# Matching a required mean nearest-neighbour distance among crystals that contain indium

Calculations with r2SCAN in VASP, made for one candidate at a time, are to find which of 14 crystals that contain indium has a mean nearest-neighbour distance of 2.101 Å, within 0.030 Å. The search can draw on the mean atomic mass of each candidate, already known and given in the table below.

| candidate | structure | mean atomic mass (u) |
|---|---|---|
| K2GaInS4 | I-4 | 49 |
| InAg | Pm | 111 |
| AlInCd2O5 | P6_3/mmc | 50 |
| InAuS2 | I-42d | 94 |
| In4Cu7Au | P-3m1 | 92 |
| Sc3Ga3In2N8 | Pm | 43 |
| Al3InAs2P2 | P1 | 51 |
| AlIn2Sb3 | I-4m2 | 104 |
| InMo3Te3 | P6_3/m | 112 |
| InSnO4 | I-4m2 | 50 |
| ScInO3 | Pna2_1 | 42 |
| Nb3In | Fm-3m | 98 |
| Ga3InP4 | Pm-3m | 56 |
| GaInO3 | cubic perovskite | 47 |

Previous results for crystals that contain indium show mean atomic mass and mean nearest-neighbour distance rising mostly together, those with a higher mean atomic mass having a larger mean nearest-neighbour distance. This guides the selection.

The search starts with Al3InAs2P2, which gives 2.415 Å. To bring the value down, a crystal with a lower mean atomic mass is needed. ScInO3, with 42 u, gives 2.094 Å. With this result the search is complete after two runs, and this crystal is the one sought.